# Selecting a crystal from crystals of space group R-3m by its formation energy

Which of 9 crystals of space group R-3m has a formation energy of -0.52 eV/atom, to within 0.04 eV/atom? To answer this, the formation energy is calculated candidate by candidate with r2SCAN, using the unnamed plane-wave code.

For every candidate the mean atomic mass is known in advance, and it is given in the table below.

| candidate | mean atomic mass (u) |
|---|---|
| AgGaS2 | 60.4 |
| Ta5Nb3C8 | 80.0 |
| Hg2PBr | 128.0 |
| Co3Au3Sn2 | 125.6 |
| Hf3Al4C6 | 55.0 |
| Ti3Co4Pt | 71.8 |
| InBi | 161.9 |
| Y3In2N5 | 56.6 |
| TiV2C2 | 34.8 |

For crystals of space group R-3m, earlier results indicate that a higher mean atomic mass mostly comes with a higher formation energy, so the next candidate is picked accordingly.

1. The calculation for InBi, the first candidate, yields 0.13 eV/atom.
2. Because the last result is too high, we move to Co3Au3Sn2, whose mean atomic mass of 125.6 u is lower. The calculation yields 0.17 eV/atom.
3. Against the expectation, the value for Co3Au3Sn2 lies further from the target, which shows that the mean atomic mass does not determine the outcome by itself. We proceed with the search. To bring the value down toward the target, a crystal with a lower mean atomic mass is chosen next: AgGaS2, at 60.4 u, which gives -0.50 eV/atom.

Since the value falls inside the tolerance, the search ends here with this crystal as the one sought.